## Screening of crystals that contain barium by effective hole mass

This search looked among 11 crystals that contain barium for one with an effective hole mass of 0.580 mₑ, within 0.040 mₑ, calculating one candidate after another with r2SCAN in VASP. Values of the minimum direct gap from earlier calculations are given below for all candidates.

```
candidate      structure  minimum direct gap (eV)
BaSrHgP2          Cmc2_1                      0.7
Ba3Nb2PbO9      P6_3/mmc                      3.2
Ba2YInSe5         Cmc2_1                      1.6
BaHfAl2O6          I-42m                      3.9
Ba3Se2S             Immm                      2.6
Ba3SnO4             Amm2                      2.8
BaSrZnP2          Cmc2_1                      1.1
BaSrCdP2          Cmc2_1                      1.3
BaGe6N8             Imm2                      3.7
Ba4Y2ScSbSe10         Cm                      1.5
BaAg2O2         I4_1/amd                      2.2
```

Among crystals that contain barium, earlier results had shown that the effective hole mass was mostly larger where the minimum direct gap was larger. The candidates were picked with this in mind.

BaAg2O2 came first and gave an effective hole mass of 0.664 mₑ.

The value was above the target. A smaller minimum direct gap was needed, and Ba2YInSe5, at 1.6 eV, gave 0.567 mₑ.

That result was within the tolerance, and the search among the crystals ended with this one.